The aim is to find the strain along [100] under uniaxial stress that brings the uniaxial stress of CuAg5Sn2 (Pmm2) to 0.47 GPa within 0.10 GPa, using SevenNet-l3i5 calculations performed in SevenNet 0.13.0. The available runs are restricted to the settings -3, -1.5, +1.5 and +3 %.

Starting at -3 %, the calculation returns -1.42 GPa. It is known that more stretching needs more tensile stress. With the present value too low, the appropriate next setting is -1.5 %, and it gives -0.64 GPa. From the last two runs, a linear estimate puts the target at approximately +0.6 %. The next run is therefore at +1.5 %, the nearest setting available, and gives 0.51 GPa. The value is within the tolerance of the target, so the search stops here, after three runs in total.